For InAlN2 (P3m1), the aim is a maximum zone-centre phonon frequency without LO shift of 681 cm⁻¹, within 1 cm⁻¹. The biaxial strain in the (0001) plane is varied, and each setting is calculated with PBE in the unnamed plane-wave code. The accessible settings are limited to 0, +0.5, +1 and +1.5 %.

The initial run is made at 0 % and gives 689 cm⁻¹. The first run used an extreme setting, and its value was too high. Only settings on one side therefore remain. The next run uses +1 %. It gives 680 cm⁻¹. The target of 681 cm⁻¹ is thus met within the tolerance. The search ends after two runs.